This example asks at which biaxial strain in the (001) plane the mean nearest-neighbour distance of Si5Sn (I-4m2) equals 2.3760 Å, to within 0.0030 Å. We answer it by calculations in VASP with r2SCAN. Calculations are available only at the following settings: -3, -1.5, 0, +1.5 and +3 %.

A first run at 0 % yields 2.4079 Å. The value so far is too high. Since stretching a crystal usually moves its atoms apart, the next setting should lie on the side this indicates, so we try -3 %. It gives 2.3763 Å. At -3 % we obtain 2.3763 Å, which meets the target. In total the search needed two runs.